Candidates: 13 crystals that contain nitrogen. Target: a Young's modulus of 368.3 GPa, within 10.0 GPa. Method MACE-MPA-0, code MACE, one candidate per run.

Candidates and their formation energy, from prior calculations:

| candidate | formation energy (eV/atom) |
|---|---|
| YScN2 (I4_1/amd) | −1.79 |
| Ti4CN3 (Pmmm) | −1.59 |
| ZrNbCN (P4/nmm) | −1.17 |
| HfMoCN (P-6) | −0.56 |
| La3InN (Pm-3m) | −0.90 |
| Y3ScGaInN6 (Cm) | −1.10 |
| Ti4AlInN2 (P-6m2) | −1.15 |
| Sc5AlN6 (P-3m1) | −1.81 |
| Ta2W2CN (P2/m) | −0.45 |
| Zr3CN (R32) | −1.11 |
| TaMo2N3 (P-62m) | −0.57 |
| Zr2V3N5 (R-3m) | −1.26 |
| HfNb3N4 (P-6m2) | −1.28 |

For crystals that contain nitrogen, previous results link a higher formation energy to a lower Young's modulus in most cases, which informs the next choice.

1. Run 1 is Y3ScGaInN6. Its Young's modulus is 156.7 GPa.
2. To bring the value up, Sc5AlN6 is taken next, with a lower formation energy of −1.81 eV/atom. It gives 367.3 GPa.

This is the crystal sought, and the search ends.